## Selecting a crystal with a set minimum direct gap from crystals of space group I-4

Goal: a minimum direct gap of 0.88 eV, within 0.10 eV, among 11 crystals of space group I-4. One candidate per run, calculated with r2SCAN in the unnamed plane-wave code. Earlier calculations give the mean nearest-neighbour distance of each candidate:

| candidate | mean nearest-neighbour distance (Å) |
|---|---|
| In5AsP4 | 2.57 |
| HfZnCu2Se4 | 2.44 |
| Zn2GaPN4 | 1.79 |
| AlCu2BS4 | 2.07 |
| TiZnCu2S4 | 2.30 |
| Ca2SiGeN4 | 1.93 |
| Na2CuPS4 | 2.30 |
| ZnAg2GeTe4 | 2.67 |
| Ba2SiGeN4 | 2.03 |
| CuAu2PS4 | 2.22 |
| LiH2N | 1.28 |

Earlier results for crystals of space group I-4 indicate that those with a larger mean nearest-neighbour distance mostly have a smaller minimum direct gap, and the search uses this.

The search starts with HfZnCu2Se4, whose minimum direct gap comes out as 1.60 eV. This is too high, so the next candidate has a larger mean nearest-neighbour distance: ZnAg2GeTe4, with 2.67 Å. It gives 0.41 eV. From a straight line through the last two runs, the target lies near a mean nearest-neighbour distance of 2.58 Å. In5AsP4 (2.57 Å) is nearest among the rest and gives 0.83 eV. The search stops here, since this crystal matches 0.88 eV.